Task: among 8 crystals of space group P-6m2, find one with a density of 6.663 g/cm³, within 0.200 g/cm³. The density is calculated one candidate at a time with PBE in CP2K.

Known in advance, the mean atomic mass of each candidate is listed below:

```
candidate   mean atomic mass (u)
WMo2N3                        70
InCuSn2                      104
Y2GaInO6                      46
AlW2N3                        73
HfNb5N6                       61
NbAlWC                        79
Sc2AlAs3                      57
TiCo6Si5Ge                    47
```

Earlier results for crystals of space group P-6m2 show that a higher mean atomic mass mostly goes with a higher density. This guides the choice.

A first run on HfNb5N6 returns a density of 9.192 g/cm³.

To bring the value down, the next candidate has a lower mean atomic mass: Y2GaInO6 (46 u). It returns 5.546 g/cm³.

The last two points suggest, on a straight line, a mean atomic mass of about 51 u. With 47 u, TiCo6Si5Ge is the closest remaining choice, giving 6.561 g/cm³.

This is the crystal that was looked for.